This section determines the pressure at which HfSiO4 (P-3m1) attains a mean nearest-neighbour distance of 1.7490 Å, within 0.0004 Å, using CHGNet 0.3.0 calculations carried out in the chgnet package. Calculations are available at 0, 0.5, 1 and 2 GPa and at no other settings.

Starting at 0 GPa gives a value of 1.7536 Å.

The value so far is too high. Since pressure usually brings the atoms closer together, the next setting is 1 GPa, which gives 1.7491 Å.

This lies within the tolerance of the target, and the search ends after two runs.